We're looking among 13 crystals of two elements for one with a mean nearest-neighbour distance of 2.183 Å, give or take 0.030 Å. Each candidate is calculated with PBEsol in VASP, one after the other.

The mean atomic mass of every candidate is known in advance, so here it is.

| candidate | structure | mean atomic mass (u) |
|---|---|---|
| CO2 | Fddd | 14.7 |
| LaGe3 | Cu3Au type | 89.2 |
| SiSn | Cc | 73.4 |
| MgF2 | fluorite | 20.8 |
| FeSn2 | I4/mcm | 97.8 |
| WS3 | P4/ncc | 70.0 |
| GaNi | CsCl type | 64.2 |
| ScAu2 | cubic Laves | 146.3 |
| ZrTi | P-3m1 | 69.5 |
| SiSb2 | Pa-3 | 90.5 |
| Si7Ge | R3 | 33.7 |
| TaCu | Cmcm | 122.2 |
| MnP4 | P-1 | 35.8 |

For crystals of two elements, the mean atomic mass and the mean nearest-neighbour distance have mostly risen together in earlier results: a higher mean atomic mass, a larger mean nearest-neighbour distance. That tells us where to look next. First we calculate SiSn. The result is 2.470 Å. We're over the target, so the next candidate should have a lower mean atomic mass. MnP4 has 35.8 u, and it comes out at 2.198 Å. That meets the target of 2.183 Å within the tolerance, so this crystal is the answer. The search took two runs.